**Reaching a target mean nearest-neighbour distance in VAl3 (I4/mmm) by adjusting the biaxial strain in the (001) plane**

The question is at which biaxial strain in the (001) plane the mean nearest-neighbour distance of VAl3 (I4/mmm) reaches 2.6743 Å, within 0.0040 Å. Calculations with r2SCAN in the unnamed code are used to answer it. Runs can be carried out at 0, +1, +2 and +3 %, and at no other setting.

The initial run is made at 0 % and gives 2.6475 Å. The value so far is too low. It is known that stretching a crystal usually moves its atoms apart. The next run therefore uses +1 %, which gives 2.6739 Å. This lies within the tolerance of the target, and the search ends.